The mean nearest-neighbour distance of AlP (zinc blende) should come to 2.3692 Å, within 0.0030 Å. I search over the pressure, with PBEsol in ABINIT. My choice is limited to 0, 2, 4, 6 and 8 GPa.

Starting point 6 GPa. Result: 2.3234 Å. Current result: too low. Because pressure usually brings the atoms closer together, the next setting is 2 GPa. It gives 2.3538 Å. From a straight line through the last two runs: about 0.0 GPa. Next run at 0 GPa, the closest I can use. Result: 2.3711 Å. That is within the tolerance, so I stop here.